At which pressure does the lattice parameter a of TiNiSn (half-Heusler) come to 5.812 Å, within 0.005 Å? The question was answered with MS2 calculations carried out in GPAW 26.7.0. Runs are available at 0, 2.5, 5 and 7.5 GPa and at no other settings, which means the setting in question can only be one of these.

The search begins at 2.5 GPa, where the result is 5.843 Å. It is known that pressure usually shortens the lattice parameters. With the current value too high, this pointed the search toward 7.5 GPa, and the run there gave 5.784 Å. Drawing a straight line through the two most recent points puts the target at roughly 5.1 GPa, and the run at 5 GPa, the nearest available setting, yields 5.812 Å. Since the value is within the tolerance, the search ends at this run, having used three runs in total.